We look for the biaxial strain in the (10-10) plane that brings the mean nearest-neighbour distance of ScAlN2 (R3m) to 1.9661 Å, allowing a deviation of 0.0010 Å. Each run uses PET-OMat-S in UPET. The available settings are -0.75, 0, +0.75 and +1.5 %, and no other values can be run.

At 0 %, the first calculation gives 1.9606 Å. It is known that stretching a crystal usually moves its atoms apart. Since the value so far is too low, this points the search toward +0.75 %, and that setting gives 1.9660 Å. No more runs are needed, since this result is within the tolerance of the target.